### Crystals of space group Cmc2_1 screened for a given band gap

Calculations with LDA in SIESTA were run one candidate at a time to find which of 10 crystals of space group Cmc2_1 had a band gap of 1.499 eV, within 0.060 eV. Before these calculations, the structures were relaxed with PBE.

The table below gives the mean atomic mass of every candidate, which was known beforehand.

| candidate | mean atomic mass (u) |
|---|---|
| Ga2InN3 | 49.38 |
| GaIn2N3 | 56.90 |
| GaIn2P3 | 65.38 |
| SrMgF4 | 31.32 |
| AlIn2N3 | 49.77 |
| NiRu3 | 90.48 |
| GePbO2 | 77.96 |
| GaIn2Sb3 | 110.77 |
| CuGeO2 | 42.04 |
| GaIn2As3 | 87.35 |

Among crystals of space group Cmc2_1, earlier results indicated that the band gap was mostly smaller where the mean atomic mass was higher. The search was guided by this.

SrMgF4 was taken first, and its band gap came out at 6.307 eV.

Since the value was too high, the next candidate had a higher mean atomic mass. This was NiRu3, with a mean atomic mass of 90.48 u, and it gave 0.000 eV.

Drawing a straight line through the last two results gave a mean atomic mass of about 76.42 u for the target. We chose GePbO2, whose mean atomic mass of 77.96 u was nearest among those left, and obtained 1.511 eV.

This was the crystal in question, found after three runs.